## Biaxial strain in the (0001) plane as a handle on the band gap of Be3CS (P3m1)

Which biaxial strain in the (0001) plane gives Be3CS (P3m1) a band gap of 1.325 eV, within 0.020 eV? Calculations with PBE+D3(BJ) in VASP will tell us. Our options for the calculation are -3.6, -2.4, -1.2 and 0 %. Any answer has to be one of these.

Starting with 0 %, the result is 1.484 eV. Look at where we started: an end of the range, and the value was already too high. Only one direction is left, so we go to -2.4 %, which gives 1.317 eV. Close enough to 1.325 eV, and the search ends after two runs. An interpolation between the runs gives about -2.29 % as the setting for exactly 1.325 eV.